Target: a band gap of 0.66 eV, within 0.07 eV. Candidates: 8 crystals of space group Cm. Method: B3LYP in VASP, one calculation per candidate. Structure relaxation was done separately, with r2SCAN, ahead of the calculations reported here. Each candidate's mean atomic mass is already available. Here they are.

| candidate | mean atomic mass (u) |
|---|---|
| Al2In4As3P3 | 69 |
| Ga6Sb5As | 92 |
| ScInN2 | 47 |
| Al5InAs3P3 | 47 |
| Sc3Al3In2N8 | 35 |
| AlGaIn4As3P3 | 73 |
| In2AsP | 84 |
| Zn2TeS | 73 |

For crystals of space group Cm, earlier data suggest the mean atomic mass and the band gap mostly move in opposite directions: a higher mean atomic mass usually means a smaller band gap. This steers the search.

1. First up is Sc3Al3In2N8, which gives 3.48 eV.
2. The result is above the target. Moving to a higher mean atomic mass, we try Ga6Sb5As (92 u), which gives 0.64 eV.

This crystal meets the target, so the search is done.